### Searching crystals that contain oxygen for a wanted band gap

The question was which of 9 crystals that contain oxygen had a band gap of 3.11 eV, within 0.10 eV. We calculated the band gap one candidate at a time, with HSE06@PBE in GPAW 26.7.0. We did not relax the structures here. That had been done earlier with PBEsol.

The mean atomic mass was already known for every candidate. It is listed below.

| candidate | structure | mean atomic mass (u) |
|---|---|---|
| BaAl2B2O7 | R32 | 27.1 |
| HfAl2PbO6 | P4/mmm | 53.6 |
| Hf2N2O | Cm | 80.2 |
| CdSnO3 | Cm | 55.8 |
| Sn2Pb4P2O13 | Imm2 | 63.6 |
| LiZn3SbO6 | R-3c | 38.3 |
| Ba2ZrPbO6 | I4/m | 66.9 |
| NaTaNbAgO6 | R3 | 50.1 |
| K3GaO3 | C2/m | 33.6 |

We relied on a trend seen in crystals that contain oxygen. Where the mean atomic mass was higher, the band gap was mostly smaller. The next candidate was picked on that basis.

A first calculation on Ba2ZrPbO6 gave a band gap of 3.84 eV.

The result was above the target. We chose Hf2N2O, whose mean atomic mass was higher at 80.2 u. It gave 3.09 eV.

This was the crystal we were looking for. The search stopped.